Which of 11 crystals of space group P-62m that contain phosphorus has a formation energy of -0.46 eV/atom, within 0.01 eV/atom? The formation energy is calculated with PBE in the unnamed code, one candidate at a time.

The table lists the volume per atom of every candidate, taken from earlier calculations.

| candidate | volume per atom (Å³) |
|---|---|
| Mn3Cu3AsP2 | 13.26 |
| Mn2P | 11.56 |
| Mn3Pd3AsP2 | 14.98 |
| Ni6Sn2P | 13.50 |
| Mn3Ni3AsP2 | 12.06 |
| Co2NiPdP2 | 11.81 |
| MgAuP | 17.72 |
| Mn3Ru3AsP2 | 13.91 |
| MgCuP | 14.90 |
| Co2NiRhP2 | 11.67 |
| MgAgP | 17.76 |

Earlier results for crystals of space group P-62m that contain phosphorus show that those with a larger volume per atom mostly have a higher formation energy. This guides the choice here.

1. Ni6Sn2P is run first and yields -0.28 eV/atom.
2. The result exceeds the target, so the search moves to a smaller volume per atom: Mn2P (11.56 Å³) yields -0.54 eV/atom.
3. A straight line through the last two results puts the target at a volume per atom of about 12.16 Å³. Of those left, Mn3Ni3AsP2 comes nearest (12.06 Å³) and gives -0.43 eV/atom.
4. On a straight line through the last two points, the target lies near a volume per atom of 11.92 Å³. Co2NiPdP2 (11.81 Å³) is nearest and yields -0.35 eV/atom.
5. The result for Co2NiPdP2 moved away from the target, against the rule of thumb. Volume per atom is not all that counts. The search goes on. To bring the value down, Co2NiRhP2 is taken next, since its volume per atom is smaller (11.67 Å³). The result is -0.46 eV/atom.

This is the crystal that was sought, and the search ends.